**Adjusting biaxial strain in its plane to reach a given film height in VSnSe4 (single layer)**

Goal: a film height of 3.10 Å for VSnSe4 (single layer), within 0.01 Å, set by biaxial strain in its plane. All runs are SevenNet-0 calculations in SevenNet. Only the following settings are available for runs: -1.6, -0.8, 0, +0.8 and +1.6 %.

The search begins at 0 %, with a result of 3.07 Å. The value is below target. To find the direction, the next run is at -0.8 %: 3.10 Å. That meets the target within the tolerance. The search stops here after two runs.